Setting the in-plane stress of AlAs (zinc blende) through the biaxial strain in the (111) plane

Which biaxial strain in the (111) plane gives AlAs (zinc blende) an in-plane stress of 1.6 GPa, within 0.2 GPa? Runs with PBEsol in VASP 6.6.1 settle the question. Calculations are available only at the following settings: -1, -0.5, +0.5 and +1 %.

A first run is made at -1 %. It gives -1.6 GPa. It is known that more stretching needs more tensile stress. As the value is too low, the search moves to -0.5 % and obtains -0.8 GPa.

A straight line through the last two runs reaches the target at about +1.00 %. The nearest available setting, +1 %, gives 1.5 GPa. The target of 1.6 GPa is thus met within the tolerance, and the search stops here.